Searching crystals that contain scandium for a wanted band gap

Among 12 crystals that contain scandium, which one reaches a band gap of 2.080 eV, within 0.090 eV? We calculate the band gap with revPBE in FLEUR, candidate by candidate. The crystal structures were relaxed beforehand with PBE.

The table gives the known mean atomic mass of each candidate:

| candidate | structure | mean atomic mass (u) |
|---|---|---|
| ScAlIn2N4 | P2/m | 45 |
| ScInN2 | Cmmm | 47 |
| ScAl3N4 | Pm-3m | 23 |
| ScCo2 | cubic Laves | 54 |
| Sc2AlBi3 | P-6m2 | 124 |
| ScNbTe3 | R-3 | 104 |
| Sc5InN6 | C2/m | 35 |
| ScNbTe2 | P-3m1 | 98 |
| ScAl2InO6 | R3 | 31 |
| ScHf3 | P6_3/mmc | 145 |
| Sc5GaN6 | C2/m | 32 |
| ScGa2InN4 | Pm | 44 |

We know something from earlier results. In crystals that contain scandium, the band gap is mostly smaller when the mean atomic mass is higher. The search uses this. We calculate ScNbTe3 first. Its band gap is 0.000 eV. Below the target, so we move to a lower mean atomic mass. ScAl3N4 (23 u) yields 2.138 eV. The target was 2.080 eV. This crystal meets it, so the search stops here.